We want the share of Zr replaced by Hf at which ZrN (rock salt) has an entropy at 298 K of 21.4 J/(K·mol of atoms), to within 0.2 J/(K·mol of atoms), and we find it with PET-OMAD-S calculations in UPET 0.3.1. The choice is limited to the settings that can actually be calculated, namely 0, 25, 50, 75 and 100 %.

The first run, at 25 %, gives 19.9 J/(K·mol of atoms). It is too low so far, but one run alone cannot tell us which way to move. A second run at 75 % gives 21.5 J/(K·mol of atoms). This meets the target of 21.4 J/(K·mol of atoms) within the tolerance, so no further runs are needed. In all, the search took two runs.